The runs below seek the pressure at which InCu3 (P-3m1) has a mean nearest-neighbour distance of 2.5276 Å, within 0.0020 Å. All of them were carried out with PET-OMAD-S in UPET. Runs can be carried out at 0, 2, 4 and 6 GPa and at no other settings.

The search begins at 0 GPa, where the result is 2.5652 Å.

The result up to here was too high. Given that pressure usually brings the atoms closer together, the appropriate next setting was 4 GPa, and it gave 2.5381 Å.

Drawing a straight line through the two most recent results puts the target at about 5.5 GPa. The closest setting that can be used is 6 GPa, which gives 2.5264 Å.

This is within the tolerance of the target, so the search ended here after three runs.